The task is to find, among 13 crystals of four elements, one with a Young's modulus of 179.99 GPa (within 6.00 GPa). Candidates are calculated one by one using PBE in VASP. We have the mean nearest-neighbour distance for all candidates from earlier calculations. They are listed here.

```
candidate   structure  mean nearest-neighbour distance (Å)
NaLiSc2F8        P2/m                               2.1239
MnZnSO           P3m1                               2.1140
Mg4Te2SeS        P3m1                               2.6219
CaMgAsI          Pmm2                               2.7573
In4SbAsP2        Amm2                               2.6414
MgZn3TeS3        Amm2                               2.4052
Ga2InBSb4        P3m1                               2.5744
HgSbAsO6         P312                               1.9558
Ti2PdPtSi2     Pmn2_1                               2.4913
Na6SbPS8          P-4                               2.4797
ZrSnPb2O6          Cm                               2.1282
TiGe2SnO6         R3m                               1.9623
AlIn4As4P         R3m                               2.5878
```

In earlier results for crystals of four elements, the Young's modulus was mostly lower where the mean nearest-neighbour distance was larger. This helps decide which candidate to try. Candidate one is Ti2PdPtSi2, which gives 235.39 GPa. The result is too high. We move to CaMgAsI, whose mean nearest-neighbour distance is larger at 2.7573 Å, and get 12.83 GPa. Drawing a straight line through the last two results, the target should lie near a mean nearest-neighbour distance of 2.5575 Å. The closest remaining candidate is Ga2InBSb4 (2.5744 Å), which gave 65.56 GPa. The window for the mean nearest-neighbour distance is 2.4913 Å to 2.5744 Å, based on the results so far and the rule guiding the search. Checked against the untried candidates, it comes up empty. The nearest value we found was 235.39 GPa, for Ti2PdPtSi2. The search ends without a match.